# Searching crystals of space group R-3m for a chosen minimum direct gap

We had 10 crystals of space group R-3m and wanted one with a minimum direct gap of 6.097 eV, give or take 0.200 eV. Each candidate took its own r2SCAN calculation in GPAW 26.7.0, one after the other.

The mean atomic mass of every candidate was already known and was listed as follows.

```
candidate  mean atomic mass (u)
RbN3                         32
Li4HgP2                      41
MgSiN2                       20
NaHF2                        15
RbPt2S3                      95
B6As                         20
CsPt2S3                     103
NaPt2S3                      85
KPt2S3                       88
RhAgO2                       61
```

Among crystals of space group R-3m, earlier results showed a higher mean atomic mass mostly going with a smaller minimum direct gap, and that guided which candidate we picked. Our first calculation was for KPt2S3 and gave a minimum direct gap of 1.404 eV. Since the result was below the target, we moved to a lower mean atomic mass and took MgSiN2 (20 u), which gave 6.075 eV. That matched 6.097 eV, which made this the crystal we had been after.